### Adjustment of biaxial strain in the (001) plane to obtain a prescribed density for TiCrCN (Cm)

The target is a density of 5.59 g/cm³ for TiCrCN (Cm), with an accepted deviation of 0.01 g/cm³. The required biaxial strain in the (001) plane is found from a series of PBEsol calculations in Quantum ESPRESSO. Calculations can be performed only at 0, +1, +2 and +3 %.

At 0 %, a value of 5.83 g/cm³ is obtained in the first run. The value obtained so far is too high. Since stretching a crystal usually lowers its density, the next run is made with +2 %, which gives 5.67 g/cm³. A linear estimate places the target at about +3.0 %. Since +3 % is the nearest setting available, the next run is made there, with a result of 5.59 g/cm³. This result is accepted as within the tolerance, and the search is concluded.